Among 8 crystals that contain manganese, the search is for a crystal with a density of 13.7 g/cm³, within 0.4 g/cm³, and the candidates are taken one by one and calculated with PBEsol using VASP.

The mean atomic mass of each candidate is already known and is listed in the table below.

<table>
<tr><th>candidate</th><th>structure</th><th>mean atomic mass (u)</th></tr>
<tr><td>MnFeCo3Pt3</td><td>R-3m</td><td>109</td></tr>
<tr><td>MnMoB2O6</td><td>R-3</td><td>27</td></tr>
<tr><td>MnWAsP</td><td>P3m1</td><td>86</td></tr>
<tr><td>Mn2NCl</td><td>P-4m2</td><td>40</td></tr>
<tr><td>Mg2Mn3AlS8</td><td>R-3m</td><td>35</td></tr>
<tr><td>Mn5FeSn2</td><td>Amm2</td><td>71</td></tr>
<tr><td>BaMnO3</td><td>R3m</td><td>48</td></tr>
<tr><td>VMnSbAs</td><td>P3m1</td><td>76</td></tr>
</table>

Earlier results for crystals that contain manganese show that those with a higher mean atomic mass mostly have a higher density, and this trend guides the choice of candidates.

The first crystal calculated is Mg2Mn3AlS8, which gives 3.4 g/cm³.

Since this is too low, a crystal with a higher mean atomic mass is taken next: MnFeCo3Pt3, with a mean atomic mass of 109 u, which gives 14.2 g/cm³.

With the value too high, the next choice is MnWAsP, which has a lower mean atomic mass of 86 u and gives 10.2 g/cm³.

After three runs, the search ends without a match. Taken together with the rule that guided the selection, the results so far place the wanted crystal at a mean atomic mass between 86 u and 109 u, yet none of the candidates still untried falls within that interval. The closest result obtained was that of MnFeCo3Pt3, at 14.2 g/cm³.